Effect of biaxial strain in the (001) plane on the in-plane stress of Ti3CoRuMo (P4mm)

The aim is the biaxial strain in the (001) plane giving Ti3CoRuMo (P4mm) an in-plane stress of -3.625 GPa, within 0.300 GPa, found by MACE-MPA-0 calculations in MACE. Values exist only at -1, -0.5, +0.5 and +1 %, with no intermediate settings.

At +1 % the result is 3.397 GPa. The value so far is too high. Since more stretching needs more tensile stress, the next run uses -0.5 %, which gives -1.736 GPa. By a straight line through the two latest runs, the target lies at about -1.05 %, so -1 % is next, giving -3.487 GPa. The target of -3.625 GPa is thus met within the tolerance.